### Setting the mean nearest-neighbour distance of MgO (rock salt) by adjusting the pressure

The task is to find the pressure at which MgO (rock salt) has a mean nearest-neighbour distance of 2.0745 Å, to within 0.0010 Å. The mean nearest-neighbour distance is calculated with r2SCAN in VASP. The available settings are 0, 1.5, 3, 4.5 and 6 GPa, and no other values can be run.

Starting at 0 GPa, we obtain 2.0974 Å. The value so far is too high. Since pressure usually brings the atoms closer together, the next setting to try is 1.5 GPa, which gives 2.0917 Å. The linear estimate from the last two runs is about 6.0 GPa. The closest setting we can use is 6 GPa, and there the result is 2.0748 Å. This meets the target of 2.0745 Å within the tolerance, and the search ends.